The target is a mean nearest-neighbour distance of 2.9918 Å, with a tolerance of 0.0300 Å. There are 11 crystals that contain sulfur to choose from. We calculate them one at a time, with r2SCAN in the unnamed code.

The table below lists the mean atomic mass of every candidate. These values are already known.

| candidate | mean atomic mass (u) |
|---|---|
| TiPbS3 (P4mm) | 70.25 |
| Ca2Zr2S3O3 (Fmm2) | 40.68 |
| TiVS4 (I4_1md) | 37.84 |
| Ba2ZrTiS6 (Fm-3m) | 60.61 |
| PbS (CsCl type) | 119.63 |
| TlAgS (Pnma) | 114.77 |
| CdS (wurtzite) | 72.23 |
| BaSO4 (Cmcm) | 38.90 |
| HgS (R3m) | 116.33 |
| CaTiS3 (I4/mcm) | 36.83 |
| BaTi2PbS6 (P4/mmm) | 63.26 |

Earlier work on crystals that contain sulfur gives us a hint. If the mean atomic mass is higher, the mean nearest-neighbour distance is mostly larger as well. We follow this hint when choosing.

1. First we calculate TiVS4. The result is 2.3029 Å.
2. The value lies below the target. The next candidate should have a higher mean atomic mass. HgS has 116.33 u, and it gives 2.5655 Å.
3. The result is below what we want. We turn to PbS, which has a higher mean atomic mass of 119.63 u. Its calculation gives 3.1494 Å.

After three runs, the search has not found the crystal it was looking for. The search rule and the results so far both point to a mean atomic mass between 116.33 u and 119.63 u. We checked the remaining candidates against this range. None of them falls inside it. For comparison, the closest result was 3.1494 Å, for PbS.